## Search over biaxial strain in the (0001) plane for a chosen volume per atom of MgCdSiGeO6 (R3)

Using PBEsol in VASP 6.6.1, I search for the biaxial strain in the (0001) plane that gives MgCdSiGeO6 (R3) a volume per atom of 9.91 Å³, with a tolerance of 0.04 Å³. Calculations can be run at -3, -1.5, 0, +1.5 and +3 %, but not at values in between or beyond these.

The first run, at 0 %, gives 10.10 Å³.

At this point the result was too high. It is known that stretching a crystal usually gives it more volume, so the next run used -1.5 % and gave 9.91 Å³.

The value is within the tolerance, which completes the search in two runs.